**Finding a crystal with a chosen formation energy among crystals that contain germanium**

This part records a search among 9 crystals that contain germanium for a formation energy of -0.2870 eV/atom, within 0.0400 eV/atom. Each candidate was calculated on its own with PBE in GPAW. Here are the candidates with their volume per atom, as found in earlier calculations:

| candidate | volume per atom (Å³) |
|---|---|
| ZnRh2Ge3 (Fmm2) | 16.059 |
| Si3GeO8 (C2/m) | 8.526 |
| TaWGe2 (P4/mmm) | 17.665 |
| YMn2Ge2C (P4/mmm) | 13.982 |
| Zn2Ge2As3P (C2) | 22.696 |
| AlFe3Mo3Ge (Pm) | 13.948 |
| Nb2GeSn (P3m1) | 20.794 |
| Si7Ge (P-43m) | 20.887 |
| Mg2SiGeN4 (Pc) | 11.504 |

Earlier results show that, among crystals that contain germanium, a larger volume per atom mostly goes with a higher formation energy. This guided which candidate I tried next. I started with Mg2SiGeN4, whose formation energy came out as -0.8309 eV/atom. The result was below the target, so the next run was YMn2Ge2C, with its larger volume per atom of 13.982 Å³. It gave -0.3738 eV/atom. That is too low, so I moved to a crystal with a larger volume per atom: ZnRh2Ge3, at 16.059 Å³. It gave -0.2911 eV/atom. That is the crystal I was looking for: ZnRh2Ge3, with -0.2911 eV/atom, found in three runs.